The target is a band gap of 5.444 eV, within 0.100 eV, and the candidates are 13 crystals of space group C2/m. Calculations with r2SCAN in the unnamed code are run for one candidate after another. The following table gives the mean nearest-neighbour distance of the candidates, as obtained in earlier calculations.

| candidate | mean nearest-neighbour distance (Å) |
|---|---|
| ZnCdHgO3 | 2.0841 |
| ZrTiN2 | 2.1581 |
| W3Mo5N8 | 2.1554 |
| YScGa6N8 | 2.0502 |
| ScGa2Cu3O6 | 1.8879 |
| NaCrO2 | 2.0936 |
| HfTi2 | 2.9158 |
| Sr2MgB2O6 | 1.6604 |
| Ta6Mo | 2.7831 |
| Co4IrSi10 | 2.3021 |
| ZrTaC2 | 2.2640 |
| TaNbO5 | 1.9269 |
| Mg6Te5Se | 2.8664 |

The choice of candidates is guided by earlier results for crystals of space group C2/m: there, a larger mean nearest-neighbour distance mostly comes with a smaller band gap. The first crystal to be calculated is Mg6Te5Se, and the result is 1.080 eV. To bring the value up, the next candidate should have a smaller mean nearest-neighbour distance. The choice is ScGa2Cu3O6, at 1.8879 Å, which gives 1.767 eV. Because the value is too low, the search turns to Sr2MgB2O6, which has a smaller mean nearest-neighbour distance (1.6604 Å). The calculation gives 5.454 eV. The target of 5.444 eV is met by Sr2MgB2O6, with a calculated value of 5.454 eV.